**Searching films that contain tellurium for a set electron affinity**

Of 8 films that contain tellurium, we looked for one with an electron affinity of 3.881 eV to within 0.020 eV, calculating the electron affinity with WC in PySCF 2.15.1 for one candidate at a time. The structures had been relaxed beforehand with PBE.

Values of band gap for all candidates were already available from earlier calculations:

| candidate | crystal structure | film | band gap (eV) |
|---|---|---|---|
| Hg2TeSe(11-20) | P3m1 | 4.6 Å | 1.73 |
| Cd2TeSe(11-20) | P3m1 | 6.8 Å | 1.68 |
| Ge4SnTe4S(010) | Cm | 8.4 Å | 0.81 |
| Zn3TeSe2(110) | – | 12 Å, Te at the surface | 1.29 |
| GeSnTeS(010) | Cm | 4.2 Å | 1.04 |
| Pb3TeSe2(010) | C2/m | 20.2 Å | 0.33 |
| PbTe(110) | rock salt | 11.6 Å | 0.28 |
| Ge2TeS(010) | Cm | 4.0 Å | 1.05 |

In earlier results for films that contain tellurium, the electron affinity was mostly smaller when the band gap was larger. The candidates were chosen with this in mind.

For the first candidate, Hg2TeSe(11-20), the electron affinity came out as 3.618 eV.

Too low: the next choice was Ge2TeS(010), whose band gap was smaller at 1.05 eV. The result was 3.880 eV.

That matched the target of 3.881 eV, so the search stopped after two runs.